Calculations with PBE in VASP 6.6.1 are used to determine the share of Ge replaced by Ti at which GeO2 (P3_121) reaches a volume per atom of 14.3 Å³, allowing a deviation of 0.3 Å³. Calculations are available only at 0, 33.3, 66.7 and 100 %, so the answer can be given only in terms of these settings.

At 33.3 %, the initial run produces 16.1 Å³. The value lies above the target, but one run alone cannot show which way to go, and a second run at 66.7 % therefore follows. It gives 18.2 Å³. A linear estimate from the two latest runs gives about 5 % for the target, and the nearest available setting, 0 %, produces 14.4 Å³. This lies within the tolerance of the target, and the search therefore ends here.